### Tuning the mean nearest-neighbour distance of PtIrSi2 (Pmn2_1) through the biaxial strain in the (001) plane

To find the biaxial strain in the (001) plane that gives PtIrSi2 (Pmn2_1) a mean nearest-neighbour distance of 2.4009 Å (within 0.0007 Å), I ran VASP 6.6.1 with LDA at several settings. We can only run it at -2, -1, 0, +1 and +2 %.

First I tried +1 %. The result was 2.3993 Å.

The value is too low. From physics, stretching a crystal usually moves its atoms apart. So the next run uses +2 %. The result is 2.4030 Å. The search ends without a match. The target of 2.4009 Å lies between the results for +1 % and +2 %, which are neighbouring settings. Both miss the tolerance. +1 % comes closest, with 2.3993 Å. A line between the two points gives about +1.4 %.